### Crystals of three elements: selection by formation energy

Target: formation energy of -1.485 eV/atom, tolerance 0.100 eV/atom, among 13 crystals of three elements. Formation energy is computed per candidate, using SevenNet-0+D3(BJ) in SevenNet. Mean nearest-neighbour distance of the candidates, from earlier calculations:

```
candidate	structure	mean nearest-neighbour distance (Å)
Bi2SeO2	I4/mmm	2.514
InHO	Fddd	2.029
ZrHfO4	I4_1/a	2.061
ZrSiO4	I4_1md	1.813
In2BiSb	P-4m2	2.864
Zn4CdSe5	I-4m2	2.477
Ga7InTe8	P3m1	2.583
Bi3SbO7	P-1	2.112
ZrHfO4	P2_1	2.091
CrMoS4	P-6m2	2.351
BiClO	P4/nmm	2.570
TaNbSb2	Pc	2.776
Zn5CdSe6	Amm2	2.384
```

Among crystals of three elements, earlier results link a larger mean nearest-neighbour distance to a higher formation energy in most cases. The search uses this to pick the next candidate.

The first crystal calculated is Ga7InTe8, with a formation energy of -0.307 eV/atom.

This is too high, so a crystal with a smaller mean nearest-neighbour distance comes next: CrMoS4, whose mean nearest-neighbour distance is 2.351 Å. It gives -0.879 eV/atom.

Linear estimate: mean nearest-neighbour distance near 2.105 Å. Bi3SbO7, at 2.112 Å, is nearest among those left and gives -1.464 eV/atom.

Search closed. Bi3SbO7 reaches -1.464 eV/atom against a target of -1.485 eV/atom.